**A search of crystals that contain lead by effective electron mass**

This section searches 14 crystals that contain lead for one with an effective electron mass of 0.445 mₑ. A deviation of 0.020 mₑ is allowed. Each candidate is calculated separately with PBE in the unnamed code.

The table below lists the minimum direct gap of each candidate. These values come from earlier calculations.

```
candidate           minimum direct gap (eV)
Mg2Pb2TeSe3 (P3m1)                    1.810
HgSnPb4Se6 (P-3m1)                    0.319
SiGe2Pb3C6 (P31m)                     0.344
LaTaPb2O6 (Amm2)                      2.885
HfSnPb2O6 (P4mm)                      2.547
Cs2LiPb3I9 (P-3m1)                    1.528
Sr2ZrPbO6 (P4/mmm)                    1.052
PbZrO3 (I4/m)                         2.464
Si4GePbN8 (Pm)                        1.560
Pb2BrClF2 (P4mm)                      3.020
MgNb2Pb3O9 (P-3m1)                    2.646
Pb4Se3S (Pm-3m)                       0.321
Si5PbN8 (Pm)                          1.639
Cd2Pb3Te3Se2 (Cm)                     1.267
```

We use a trend to guide the search. For crystals that contain lead, earlier results link a larger minimum direct gap to a larger effective electron mass in most cases.

The first candidate is HfSnPb2O6. Its effective electron mass comes out as 0.359 mₑ. The value lies below the target. A crystal with a larger minimum direct gap is therefore next. This is Pb2BrClF2, at 3.020 eV. The result is 0.456 mₑ. This crystal meets the target. No further candidates need to be checked.